**How the strain along [0001] under uniaxial stress controls the maximum zone-centre phonon frequency without LO shift of Al2AsP (P3m1)**

The task is to find the strain along [0001] under uniaxial stress at which Al2AsP (P3m1) has a maximum zone-centre phonon frequency without LO shift of 421.9 cm⁻¹, to within 0.7 cm⁻¹, using calculations with PBEsol in VASP. For this task, the runs have been set up at -2.4, -1.6, -0.8 and 0 % and at no other settings.

At 0 %, where we start, the calculation gives 412.2 cm⁻¹.

Run one took an extreme setting and fell short. Settings on one side are all that is left. Trying −1.6 % gives 421.6 cm⁻¹. Since the value now falls within the tolerance, no further runs are needed, and the search finishes after two runs.